### Search among crystals that contain cadmium for a wanted mean nearest-neighbour distance

We searched 16 crystals that contain cadmium for one with a mean nearest-neighbour distance of 1.8894 Å, within 0.0300 Å, calculating the mean nearest-neighbour distance of each candidate in turn with LDA in SIESTA. For all candidates, the mean atomic mass was available in advance, as listed in the following table.

\begin{tabular}{lrr}
\hline
candidate & structure & mean atomic mass (u) \\
\hline
MgCd2Te3 & I-4m2 & 105.3 \\
Mg2Cd2TeSe3 & P3m1 & 79.7 \\
ZnCd3Te3Se & R3m & 108.0 \\
Cd2SnO4 & Pbam & 58.2 \\
MgGa4CdO8 & F-43m & 38.8 \\
ZnCdSe2 & P3m1 & 83.9 \\
Cd2Hg2TeSeS2 & Amm2 & 112.1 \\
Cd2PI & P3m1 & 95.7 \\
Zn2Cd2Te3Se & R3m & 102.2 \\
CdPd & CsCl type & 109.4 \\
Cd2HgSe3 & P3m1 & 110.4 \\
ZnCdRh4O8 & F-43m & 51.2 \\
CaCdCu2Sn4O8 & I4mm & 55.2 \\
Cd3Te2Se & P6\_3mc & 111.9 \\
Na2Cd2TeC & Pmm2 & 68.4 \\
ZnCdWMoO8 & P2 & 48.8 \\
\hline
\end{tabular}

We used a trend seen in earlier results for crystals that contain cadmium: a higher mean atomic mass mostly went with a larger mean nearest-neighbour distance.

Cd2PI was taken first, and its mean nearest-neighbour distance came out at 2.5692 Å.

Because the last result was too high, ZnCdWMoO8, with a lower mean atomic mass of 48.8 u, was calculated next and gave 1.8756 Å.

This crystal met the requirement, and no further candidates were checked.